Here we search for the strain along [010] under uniaxial stress that gives Li8SiGeO8 (Amm2) a minimum direct gap of 4.503 eV, within 0.010 eV. Each run is a calculation with PBEsol in VASP. Only the settings -1.6, -0.8, 0, +0.8 and +1.6 % can be used for the runs, so we have to pick from this list.

The calculation at 0 % comes first and gives 4.559 eV. This value is above the target. With only one run, we cannot yet tell which direction helps, so we try +1.6 % next and get 4.455 eV. A straight line through the last two runs reaches the target at about +0.86 %. The nearest setting available is +0.8 %, and it gives 4.507 eV. This result is within the tolerance, and we are done after three runs.

Below you will find all of the runs above, listed in the order in which they were done.

```json
[
  {"strain (%)": 0, "minimum direct gap (eV)": 4.559},
  {"strain (%)": 1.6, "minimum direct gap (eV)": 4.455},
  {"strain (%)": 0.8, "minimum direct gap (eV)": 4.507}
]
```